The question here is which of 9 crystals of space group R-3m that contain sulfur has a minimum direct gap of 0.8 eV, within 0.1 eV. The minimum direct gap was calculated with HSE06+D3 in VASP 6.6.1, for one candidate at a time. The table below lists the mean atomic mass of each candidate, which is already known.

```
candidate  mean atomic mass (u)
Bi2Te2S                  141.04
PdPt3S8                   79.01
CS14                      30.72
As2Te2S                   87.42
GaS                       50.89
P2Te2S                    69.84
InS                       73.44
La2Te2S                  113.02
Sc2Te2S                   75.43
```

In earlier results for crystals of space group R-3m that contain sulfur, the mean atomic mass and the minimum direct gap mostly move in opposite directions, so that a higher mean atomic mass goes with a smaller minimum direct gap. We use this to pick candidates.

1. The search begins with InS. Its minimum direct gap is 1.7 eV.
2. This is too high, so the next candidate should have a higher mean atomic mass. We chose La2Te2S, with a mean atomic mass of 113.02 u, which gives 1.9 eV.
3. The result for La2Te2S moved away from the target, against the rule of thumb, so the mean atomic mass is not all that matters here. The search continues nonetheless. Since the result is too high, we moved to a higher mean atomic mass and calculated Bi2Te2S (141.04 u), obtaining 0.7 eV.

This crystal therefore meets the requirement, and no further candidates need to be calculated.